To find which of 9 crystals of space group Cm has a minimum direct gap of 1.20 eV, within 0.04 eV, we run PBEsol+D3 calculations in GPAW on one candidate at a time. All structures had first been relaxed with a separate method, r2SCAN+D3(BJ).

This table lists the known mean atomic mass of each candidate.

```
candidate	mean atomic mass (u)
GaIn5Te3Se3	105.3
Sn3Se5S	87.0
BiSbTe2Se	133.0
Bi3SbTe6	151.4
In4Te2SeS	103.2
Ga4Se3S	68.5
Al4Se3S	47.1
Bi3SbTeSe3S2	117.7
In4Se3S	91.0
```

For crystals of space group Cm, earlier results suggest that the minimum direct gap is mostly smaller when the mean atomic mass is higher. We let this guide the search.

We start with Sn3Se5S. Its minimum direct gap comes out as 0.74 eV.

The result is below the target, so we move to a lower mean atomic mass. The crystal Al4Se3S, at 47.1 u, gives 1.43 eV.

Draw a straight line through the last two results: it reaches the target at a mean atomic mass of about 60.4 u. Among those left, Ga4Se3S with 68.5 u is nearest. Its result is 1.05 eV.

Here the search finds nothing. Going by the results and by the rule that guided the search, the mean atomic mass of the wanted crystal should lie between 47.1 u and 68.5 u. No untried candidate has a mean atomic mass in that range. Of all results, the one for Ga4Se3S came closest, at 1.05 eV.